For GaAg2BS4 (I-4), we look for the share of S replaced by Se that brings the formation energy to -0.3221 eV/atom, within 0.0090 eV/atom. Each setting is calculated with PET-OMAD-S, using UPET. Possible runs are restricted to the settings 0, 25, 50, 75 and 100 %.

The first run, at 100 %, gives -0.2381 eV/atom. Next run: 75 %, which gives -0.2807 eV/atom. It was chosen because the first run used a setting at one end of the range and gave too high a value, so all remaining candidates lie on one side. A linear estimate through the two latest runs points to about 51 %. Taking the nearest setting, 50 %, we obtain -0.3217 eV/atom. The result falls within the tolerance. No further runs are needed.